# Finding the strain along [110] under uniaxial stress that gives CaTiO3 (I4/mcm) the wanted minimum direct gap

I want to know at which strain along [110] under uniaxial stress the minimum direct gap of CaTiO3 (I4/mcm) comes to 4.375 eV, within 0.005 eV. To find out, I run G0W0@HSE06 calculations in VASP. The crystal structures used here had already been relaxed with HSE06. For this question, I am limited to -1.5, -0.75, 0, +0.75 and +1.5 %.

I begin at -0.75 %, which gives 4.433 eV.

The value is too high. With only one run I cannot tell in which direction to move, so I try 0 % next and obtain 4.397 eV.

Fitting a straight line through the two latest runs, I estimate +0.46 %. At +0.75 %, the closest setting available, the value is 4.373 eV.

That is close enough to the target of 4.375 eV, and I stop after three runs.

Here, in the order in which I made them, are all the runs discussed so far.

```
strain (%)	minimum direct gap (eV)
-0.75	4.433
0	4.397
0.75	4.373
```